# A search through crystals that contain scandium for a wanted value of volume per atom

Calculations with r2SCAN in VASP, one candidate at a time, are used to find which of 10 crystals that contain scandium has a volume per atom of 11.1 Å³, within 0.5 Å³. We already know the mean atomic mass of all candidates:

| candidate | mean atomic mass (u) |
|---|---|
| Cs2ScAuI6 (P4/mmm) | 126.91 |
| ScIn3O6 (R3) | 48.54 |
| ScAl2InO6 (R3) | 30.97 |
| ScAuSn (P6_3/mmc) | 120.21 |
| YScGa2O6 (P-3m1) | 36.93 |
| Sc6AlGa2InN10 (Amm2) | 34.55 |
| ScIn5N6 (R3) | 58.59 |
| ScAsO4 (I-4) | 30.65 |
| YSc2In2N5 (R3m) | 47.85 |
| NaScF4 (R-3m) | 23.99 |

For crystals that contain scandium, earlier results suggest that the volume per atom tends to be larger when the mean atomic mass is higher. We let this guide the search.

The first candidate is ScAl2InO6, and its volume per atom comes out as 10.0 Å³.

Too low. We therefore choose Sc6AlGa2InN10, whose mean atomic mass is higher (34.55 u), and find 11.0 Å³.

The result fits the target of 11.1 Å³, so this is the crystal we wanted. In all, the search took two runs.